Adjusting share of Al replaced by Ga to reach a chosen density in Al3InSb4 (P-43m)

At which share of Al replaced by Ga does the density of Al3InSb4 (P-43m) come to 4.92 g/cm³, within 0.05 g/cm³? Calculations with r2SCAN, run in VASP 6.6.1, are used to settle this. No runs can be made between the listed settings, which are 0, 33.3, 66.7 and 100 %.

At 100 %, the starting point, the result is 5.54 g/cm³.

With the starting setting at the edge of what is available and its result above the target, the search can only proceed in one direction. It moves to 66.7 %, where the calculation returns 5.22 g/cm³.

A straight line through the last two runs reaches the target at about 35 %. The nearest available setting is 33.3 %, which gives 4.91 g/cm³.

This meets the target within the allowed tolerance, and the search ends with three runs in total.